Among 13 crystals that contain niobium, the workflow searches for one with an effective electron mass of 1.604 mₑ within 0.060 mₑ. The effective electron mass is obtained from r2SCAN calculations in VASP, one candidate at a time. Previous calculations have determined the minimum direct gap of each candidate. These values are collected in the table below.

| candidate | structure | minimum direct gap (eV) |
|---|---|---|
| Sr4Nb2O9 | P-3m1 | 3.53 |
| RbNbN2 | R-3m | 1.55 |
| NbAlSi2O8 | I-4m2 | 3.98 |
| TaNbO5 | Pmm2 | 3.01 |
| NbAlSiGeO8 | I-4m2 | 4.17 |
| Li2TaNbO6 | Pmm2 | 3.05 |
| CsNb2InO7 | P4/mmm | 0.51 |
| TaNbAg2O6 | R3 | 2.34 |
| Na3NbS4 | I-43m | 2.13 |
| Ca2YNbO6 | Cc | 3.89 |
| LiLaNb2O7 | I-4m2 | 2.30 |
| NbVMoO8 | Cm | 1.90 |
| ScNbO4 | P2/c | 4.03 |

Previous results for crystals that contain niobium point to a common trend, in which candidates with a larger minimum direct gap mostly have a larger effective electron mass. This trend is used to pick the next candidate.

Starting with NbVMoO8, the calculated effective electron mass is 1.211 mₑ. The last result falls short of the target, so TaNbAg2O6 is calculated next, with a larger minimum direct gap of 2.34 eV. It gives 0.761 mₑ. With TaNbAg2O6, the result moved away from the target instead of toward it. The minimum direct gap is a useful guide but not a complete one, and the search continues. Because the value is too low, the search turns to Sr4Nb2O9, which has a larger minimum direct gap (3.53 eV). The calculation gives 0.827 mₑ. To bring the value up, the next candidate should have a larger minimum direct gap. The choice is ScNbO4, at 4.03 eV, which gives 1.722 mₑ. From the last two points, a straight line predicts a minimum direct gap of roughly 3.96 eV. The nearest remaining crystal is NbAlSi2O8, with 3.98 eV. It yields 1.615 mₑ. With this result inside the tolerance, the crystal is identified, and the workflow stops after five runs.